## The pressure at which BAs (zinc blende) attains a specified minimum direct gap

The aim is to find the pressure at which BAs (zinc blende) attains a minimum direct gap of 4.155 eV (tolerance 0.007 eV). Calculations with G0W0@PBE in VASP are used to answer this. The structures used here are those obtained from an earlier relaxation with PBEsol. Calculations are available only at the following settings: 0, 4, 8, 12 and 16 GPa.

At 0 GPa, the initial calculation yields 4.116 eV. An extreme setting was used for the first run, and the resulting value fell short of the target. The remaining settings all lie on one side of it. Of these, 4 GPa came next and gave 4.157 eV.

The value is sufficiently close to the target of 4.155 eV, and the search is complete after two runs. Interpolation between the calculated points gives about 3.80 GPa for a value of exactly 4.155 eV.